**Search over pressure for the mean nearest-neighbour distance of Hf3NbO8 (Pm-3m)**

For Hf3NbO8 (Pm-3m), the pressure is sought at which the mean nearest-neighbour distance equals 2.1848 Å to within 0.0006 Å. The runs are done with MACE-MPA-0 in MACE. Runs are available only at 0, 1.5, 3 and 4.5 GPa.

The search starts at 0 GPa, which gives 2.1888 Å.
It is known that pressure usually brings the atoms closer together. The value so far being too high, 1.5 GPa was chosen next and gave 2.1846 Å.
This meets the target of 2.1848 Å within the tolerance, and the search stops after two runs.
The runs, interpolated, put exactly 2.1848 Å at about 1.43 GPa.